For Cs2SnPbCl6 (P4/mmm), which share of Cl replaced by I gives a volume per atom of 47.080 Å³? A result within 1.000 Å³ counts. We find out with PBE in SIESTA 5.4.2. Pick from 0, 16.7, 50, 83.3 and 100 %. Those are the only settings we can run.

First run: at 83.3 %, we get 49.267 Å³. That is too high. One run does not tell us which way to go, so we try a second setting, 50 %. It gives 44.390 Å³. The target of 47.080 Å³ is bracketed by 50 % and 83.3 %, which are neighbouring settings. Both results still fall outside the tolerance. We report 83.3 % as the closest, with 49.267 Å³. If we draw a straight line between the two results, the target sits at about 68 %.